At which share of Si replaced by Sn does the band gap of SiO2 (P6_3/mmc) come to 3.48 eV, within 0.05 eV? This is answered with calculations in VASP 6.6.1, using MS2. Calculations are available only at 0, 25, 50, 75 and 100 %.

At 100 %, the first run gives 1.94 eV. The first run was made at a setting at one end of the range, and its value was too low, so only settings on one side remain. The next run therefore uses 50 %, which gives 3.34 eV. The last step went the right way but not far enough. The next run is at 0 %, further on. It gives 5.84 eV. The target lies between the results at 0 % and 50 %. The next run is therefore at 25 %, which lies between them. It gives 3.47 eV. That meets the target of 3.48 eV. No further runs are needed. If we interpolate between the runs, exactly 3.48 eV corresponds to about 24.9 %.

Here is the complete list of runs described above. They appear in the order in which they were carried out.

| share replaced (%) | band gap (eV) |
|---|---|
| 100 | 1.94 |
| 50 | 3.34 |
| 0 | 5.84 |
| 25 | 3.47 |